The biaxial strain in the (100) plane is varied until the band gap of SnSiO4 (C2) comes to 2.361 eV, within 0.010 eV. The runs use vdW-DF-cx in SIESTA. Before these calculations, the structures had been relaxed with PBE. Runs can only be done at -1.5, 0, +1.5 and +3 %.

The search starts at 0 %. The result is 2.447 eV. The result is too high, but a single run does not show the direction. The next run, at +3 %, gives 2.256 eV. A straight line through the last two runs reaches the target at about +1.4 %. The nearest available setting is +1.5 %, which gives 2.365 eV. That meets the target within the tolerance, so the search finishes with three runs.